# Adjustment of pressure to reach a prescribed lattice parameter c for Al3B5N8 (Pmm2)

The pressure at which the lattice parameter c of Al3B5N8 (Pmm2) reaches 4.824 Å within 0.001 Å is sought. It is determined by rev-vdW-DF2 calculations with VASP. The settings available for runs are limited to 0, 2, 4 and 8 GPa.

A first run is made at 8 GPa, giving 4.796 Å. It is known that pressure usually shortens the lattice parameters. With the current value too low, 2 GPa was therefore chosen next, and 4.813 Å was obtained. From a straight line through the last two results, the target is expected at about -1.9 GPa. The run at 0 GPa, the nearest possible, gives 4.824 Å. The target is met at 0 GPa with 4.824 Å. In all, three runs were made.